## Locating the biaxial strain in the (0001) plane at which ZrNbN2 (P-6m2) reaches a target Fermi velocity

The target is a Fermi velocity of 4.685 ×10⁵ m/s for ZrNbN2 (P-6m2), with a tolerance of 0.030 ×10⁵ m/s. We vary the biaxial strain in the (0001) plane and calculate each setting with LDA in VASP. The choice is limited to -3, -1.5, 0, +1.5 and +3 %. Runs at other settings are not possible.

Our starting point is 0 %, which gives 4.407 ×10⁵ m/s. The result lies below the target, but a single run says nothing about the direction. A second run at -1.5 % gives 4.586 ×10⁵ m/s. From the last two runs, a linear estimate gives about -2.3 %. At -3 %, the nearest available setting, the result is 4.692 ×10⁵ m/s. The result lies within the tolerance, which completes the search after three runs.